The task is to find a crystal with a formation energy of -0.511 eV/atom, within 0.100 eV/atom, among 16 crystals of two elements. The formation energy of each candidate is computed separately with LDA in the unnamed plane-wave code.

The mean atomic mass is already known for each candidate:

\begin{tabular}{lr}
\hline
candidate & mean atomic mass (u) \\
\hline
AuAl2 (fluorite) & 84 \\
SrO2 (Pnma) & 40 \\
BeS (rock salt) & 21 \\
HfO2 (cotunnite) & 70 \\
Ta2Si (I4/mcm) & 130 \\
ZrSi2 (Cmcm) & 49 \\
BeCl2 (Ibam) & 27 \\
ZrGe2 (Cmcm) & 79 \\
GaAs (rock salt) & 72 \\
AuZn (CsCl type) & 131 \\
WGe2 (Pnma) & 110 \\
TaC (rock salt) & 96 \\
GaSb (rock salt) & 96 \\
NiAl (CsCl type) & 43 \\
ZrGe (Pnma) & 82 \\
TiO2 (baddeleyite) & 27 \\
\hline
\end{tabular}

For crystals of two elements, earlier results indicate that the formation energy is mostly higher where the mean atomic mass is higher. The choice of candidates follows this trend.

For BeS, the first candidate, the calculation gives -0.640 eV/atom. The result falls short of the target. We therefore choose BeCl2, whose mean atomic mass is higher (27 u), and obtain -1.605 eV/atom. The result for BeCl2 moved away from the target, against the rule of thumb. The mean atomic mass is therefore not the only factor. The search continues. Since the value falls short of the target, HfO2 follows, with a higher mean atomic mass of 70 u. It yields -3.801 eV/atom. The rule of thumb fails for HfO2: its result is further from the target. The mean atomic mass does not account for everything, so the search goes on. Since the last value falls short of the target, a candidate with a higher mean atomic mass is chosen. AuZn (131 u) gives -0.225 eV/atom. A straight line through the last two results puts the target at a mean atomic mass of about 126 u. Of the remaining candidates, Ta2Si comes nearest (130 u). It gives -0.586 eV/atom. The condition is satisfied, and the search is complete after five runs.